Picking a crystal by maximum lasting d-shell moment among crystals of two elements

In this exercise, the maximum lasting d-shell moment of 13 crystals of two elements is calculated one at a time with PBEsol+DMFT in w2dynamics until one comes within 0.100 μB of 2.212 μB. The crystal structures were relaxed beforehand with r2SCAN, a different method from the one used for these values. DMFT describes the paramagnet at 600 K. From earlier calculations, the maximum instantaneous d-shell moment is already known for each candidate:

| candidate | structure | max. instantaneous moment of a d shell (μB) |
|---|---|---|
| Mn3Sn | Fm-3m | 3.80 |
| FeSi2 | fluorite | 1.60 |
| TiAl | Pmma | 1.68 |
| Ni3Mo | Pmmn | 1.79 |
| Nb4Al3 | P6/mmm | 1.75 |
| Ti3Si2 | P4/mbm | 1.65 |
| MnO | P4_2/mmc | 4.76 |
| V3W5 | Im-3m | 1.78 |
| Ti3In | Cu3Au type | 1.70 |
| V7Rh | Im-3m | 1.90 |
| VAg3 | P4/mmm | 3.16 |
| NbB2 | I4_1/amd | 1.68 |
| Ti2Cu | I4/mmm | 1.67 |

The choice is guided by earlier results for crystals of two elements, where a larger maximum lasting d-shell moment is mostly found together with a larger maximum instantaneous d-shell moment.

Starting with Ni3Mo, the result is 0.148 μB.

That is too low, so the next candidate should have a larger maximum instantaneous d-shell moment: VAg3, with 3.16 μB. It gives 2.834 μB.

Too high. A smaller maximum instantaneous d-shell moment is needed, so V7Rh (1.90 μB) is next, giving 0.260 μB.

The search ends here with no crystal found. The results and the guiding rule indicate that reaching the target of 2.212 μB would need a maximum instantaneous d-shell moment between 1.90 μB and 3.16 μB. None of the remaining candidates has a maximum instantaneous d-shell moment in that interval. Closest was VAg3, at 2.834 μB.